Setting the lattice parameter a of H4CSN2 (Pmc2_1) by pressure

The aim here is to find the pressure at which H4CSN2 (Pmc2_1) has a lattice parameter a of 8.3658 Å, give or take 0.0200 Å. Each run uses rVV10 in the unnamed code. Runs can be done only at 0, 1, 2 and 4 GPa, and at no other settings.

Run one is at 0 GPa and comes out at 8.5009 Å. The current value is too high. It is known that pressure usually shortens the lattice parameters, so 1 GPa is the sensible next setting. It gives 8.3716 Å. That is within tolerance of the target, so the search stops here after two runs.